Using rigid-ion Morse in LAMMPS 22 Jul 2025, we determine at which biaxial strain in the (001) plane the density of Sr3ZrTi2O9 (P4/mmm) comes to 4.973 g/cm³, within 0.008 g/cm³. Calculations are available only at the following settings: 0, +0.8, +1.6 and +2.4 %.

Run one is made at 0 %. It gives 5.081 g/cm³.

Because stretching a crystal usually lowers its density, a result that is too high tells us which side to search on. The next run uses +1.6 % and gives 4.973 g/cm³. That result is close enough to the target of 4.973 g/cm³, and no further runs are needed.